### Finding a desired band gap among films that contain nitrogen

We search 11 films that contain nitrogen for a band gap of 3.01 eV. The tolerance is 0.10 eV. Candidates are calculated one after the other with PBE in the unnamed code. For each candidate, the mean nearest-neighbour distance is known from earlier calculations. The values are as follows.

```
candidate             crystal structure                    film  mean nearest-neighbour distance (Å)
In5AsN4(100)                       Imm2                   7.3 Å                                 2.19
Ga5In10As11N4(11-20)                  –  11 Å, N at the surface                                 2.35
Si2N2O(010)                      Cmc2_1                   8.3 Å                                 1.65
AlBPN(11-20)                       P3m1                   9.5 Å                                 1.72
WMoN2(100)                         Imm2                   8.6 Å                                 2.12
AlGa4InN6(010)                       Cm                  14.7 Å                                 1.93
BN(11-20)                      wurtzite                  12.8 Å                                 1.53
TaNb2CN2(010)                      Imm2                   4.4 Å                                 2.14
InN(10-10)                     wurtzite                  12.4 Å                                 2.13
Ti2N(100)                        rutile                  19.8 Å                                 2.06
GaAlN2(11-20)                      P3m1                   7.9 Å                                 1.87
```

For films that contain nitrogen, mean nearest-neighbour distance and band gap mostly move in opposite directions in earlier results. A larger mean nearest-neighbour distance therefore suggests a smaller band gap. For TaNb2CN2(010), the first candidate, the band gap is 0.00 eV. Since the value is too low, we try Si2N2O(010). Its mean nearest-neighbour distance of 1.65 Å is smaller. The result is 2.97 eV. The result is close enough to 3.01 eV, so this is the crystal looked for.